Question: at which share of Ga replaced by B does the maximum zone-centre vibration frequency of GaP (zinc blende) reach 339 cm⁻¹, within 20 cm⁻¹? The answer is obtained from PBE calculations in VASP. Calculations are available only at 0, 25, 75 and 100 %.

At 100 %, the calculation yields 800 cm⁻¹. The value from the first run, taken at the outermost setting, was too high. This left one side of the range open, and 75 % was tried next, with the result 698 cm⁻¹. The last step went in the right direction but not far enough. The next run, at 0 %, gives 348 cm⁻¹. This is within the tolerance of the target, and the search ends.